A crystal with the target product of resistivity and mean free path among crystals of space group P2/m

I looked for a crystal among 8 crystals of space group P2/m with a product of resistivity and mean free path of 9.8 ×10⁻¹⁶ Ω m², within 0.2 ×10⁻¹⁶ Ω m², calculating the product of resistivity and mean free path for one candidate at a time with PBE in VASP 6.6.1.

Earlier calculations provide the Fermi velocity for each candidate, as listed in the following table.

| candidate | mean Fermi velocity (×10⁵ m/s) |
|---|---|
| TaW3 | 7.511 |
| AgW3 | 3.699 |
| TaWMo2 | 7.356 |
| CoNi2Pt | 2.507 |
| TiTaMo2 | 3.861 |
| MnFe2Ni | 2.253 |
| TaNbMo2 | 5.874 |
| CoCu2Pt | 2.837 |

For crystals of space group P2/m, earlier calculations show that the product of resistivity and mean free path mostly rises with the Fermi velocity: a higher Fermi velocity usually comes with a larger product of resistivity and mean free path. This guided my choice. Starting with TaNbMo2, I obtain 7.1 ×10⁻¹⁶ Ω m². The value is below the target. Moving to a higher Fermi velocity, I calculated TaW3, whose Fermi velocity is 7.511 ×10⁵ m/s, and found 10.8 ×10⁻¹⁶ Ω m². From a linear estimate based on the last two results, the target corresponds to a Fermi velocity near 7.069 ×10⁵ m/s. The closest remaining candidate is TaWMo2, with 7.356 ×10⁵ m/s. Its result is 9.8 ×10⁻¹⁶ Ω m². The search therefore ends here, with this crystal as the one sought.